Using r2SCAN in VASP, we calculate the formation energy of one candidate after another from 13 crystals that contain zirconium until one comes within 0.100 eV/atom of -2.836 eV/atom. Earlier calculations give the mean nearest-neighbour distance for every candidate, as set out in the following table.

| candidate | structure | mean nearest-neighbour distance (Å) |
|---|---|---|
| Zr3NbSi4 | Pmmm | 2.68 |
| NaZr2BiO6 | P4mm | 2.10 |
| Sr2ZrSnO6 | I4/m | 2.17 |
| Ba2ZrTaO6 | P4/mmm | 2.23 |
| ZrTaMoSi6 | P2 | 2.56 |
| Ba3ZrTi2O9 | P4/mmm | 2.17 |
| Zr3HfS8 | P-43m | 2.53 |
| Zr2Hf2CN3 | R-3m | 2.28 |
| ZrNb3Mo2C3 | P3m1 | 2.18 |
| SrZrAl8 | C2/m | 2.74 |
| Zr6FeTe2 | P-62m | 2.81 |
| ZrNb2GeO8 | I-42m | 1.93 |
| ZrHf2TiO8 | I-42m | 1.97 |

Since earlier results for crystals that contain zirconium show the formation energy mostly to be higher when the mean nearest-neighbour distance is larger, the candidates are chosen with this in mind.

Starting with Zr2Hf2CN3, we obtain a formation energy of -1.821 eV/atom. Since the value exceeds the target, the next candidate should have a smaller mean nearest-neighbour distance. This is NaZr2BiO6, at 2.10 Å, which yields -2.812 eV/atom. This crystal meets the requirement, and the search is complete.